Which of the 11 crystals that contain carbon reaches a density of 10.76 g/cm³, within 0.40 g/cm³? To answer this, PBE calculations in VASP are run for one candidate at a time. Already known for all candidates, the mean atomic mass is listed below.

| candidate | mean atomic mass (u) |
|---|---|
| HfMoC2 (P-3m1) | 74.6 |
| W2MoC4 (Cmmm) | 73.1 |
| GeB2C3 (P-3m1) | 21.7 |
| Ru2C (P6/mmm) | 71.4 |
| Os3C (Cu3Au type) | 145.7 |
| W2C (cubic Laves) | 126.6 |
| WSi2C3 (R-3m) | 46.0 |
| Ti4C3 (R3m) | 32.5 |
| RuSnC2 (P6_3/mmc) | 61.0 |
| BC5 (P3m1) | 11.8 |
| W2C3 (Pm-3m) | 80.7 |

Among crystals that contain carbon, a higher mean atomic mass has mostly gone with a higher density in earlier results. The choice of candidates follows this trend.

A first calculation, for Ti4C3, yields a density of 4.27 g/cm³. Since the result is below the target, the next candidate has a higher mean atomic mass. The choice is W2C3 (80.7 u), which gives 10.70 g/cm³. This crystal is the one the search was looking for, found after two runs.